Adjusting strain along [0001] under uniaxial stress to reach a target density for ZnCu6Ge (P-6m2)

PBEsol calculations in VASP 6.6.1 are used to find the strain along [0001] under uniaxial stress at which ZnCu6Ge (P-6m2) has a density of 9.028 g/cm³, to within 0.006 g/cm³. Runs are limited to -1, 0, +1 and +2 %.

The first run, at 0 %, gives 8.986 g/cm³. So far the result is too low. Because stretching a crystal usually lowers its density, the search moves to −1 %. The result there is 9.026 g/cm³. This meets the target within the tolerance, and no further runs are needed.